The task is to find, among 15 crystals that contain tin, one with a longitudinal speed of sound of 6.021 km/s ± 0.100 km/s. The candidates are calculated one after another with PET-MAD-S 1.6 in UPET 0.3.1.

For each candidate, the table lists the mean nearest-neighbour distance obtained in earlier calculations.

```
candidate,structure,mean nearest-neighbour distance (Å)
Ba4AlSn3,Pmm2,3.274
Si4Ge2SnC,Pm,2.189
Si5Ge5Sn2C2,R3m,2.254
Si2Ge3Sn,Cc,2.435
AlAuSn2,P-3m1,2.765
KSn3P3,Pnma,2.659
Si8GeSn6C,Cm,2.343
Si3Ge3Sn2,Cm,2.454
InCu3Ag2Sn2,Pm,2.662
Cu4GeSnTe6,Cm,2.587
MgSnTeSe,P4/mmm,2.970
Sn8Se5S3,C2/m,2.952
Si5Sn7,Pm,2.546
GeSn,Pmma,2.605
Zn4SiGeSn2N8,P1,1.894
```

For crystals that contain tin, earlier results suggest that a larger mean nearest-neighbour distance usually comes with a lower longitudinal speed of sound, so the choice follows that trend.

The first candidate is Ba4AlSn3. Its longitudinal speed of sound comes out as 3.187 km/s.

The value is too low. Moving to a smaller mean nearest-neighbour distance, we calculate Si2Ge3Sn, whose mean nearest-neighbour distance is 2.435 Å, and obtain 5.121 km/s.

Linear estimate from the last two results: the target should lie at a mean nearest-neighbour distance near 2.045 Å. The closest remaining candidate is Si4Ge2SnC, with 2.189 Å. Its result is 6.031 km/s.

This crystal is the one sought, and the search ends.